We want to find the strain along [100] under uniaxial stress at which GaInTeS (Pmn2_1) has a uniaxial stress of −0.972 GPa, to within 0.200 GPa, using PBEsol calculations in VASP. Calculations are available only at the following settings: -3, -1.5, +1.5 and +3 %.

We begin at +1.5 % and obtain 0.869 GPa.

The value so far is too high. Since more stretching needs more tensile stress, the next setting to try is −3 %, which gives −1.895 GPa.

Drawing a straight line through the two most recent results, the target lies at roughly −1.5 %. At the nearest setting, −1.5 %, the result is −0.918 GPa.

The result lies within the tolerance of the target value, so no further runs are needed.